Among 8 crystals of space group Pmma, one with an effective electron mass of 0.551 mₑ (within 0.010 mₑ) is sought. Candidates are calculated one after the other with r2SCAN in VASP. The following table lists the previously calculated band gap of each candidate.

| candidate | band gap (eV) |
|---|---|
| AlHgNO | 2.28 |
| AgHgSI | 1.58 |
| YHfNO2 | 1.30 |
| LaHfNO2 | 1.70 |
| LaZrNO2 | 1.74 |
| ZnCdSnO4 | 1.06 |
| HfSnO4 | 3.53 |
| LaTiNO2 | 1.14 |

The choice was guided by a trend seen in earlier results for crystals of space group Pmma: a larger band gap mostly comes with a larger effective electron mass. The first candidate is AlHgNO, for which an effective electron mass of 0.581 mₑ is obtained. This is too high, so a crystal with a smaller band gap is taken next: LaZrNO2, with a band gap of 1.74 eV. It gives 0.551 mₑ. The result lies within tolerance, so this is the crystal being searched for.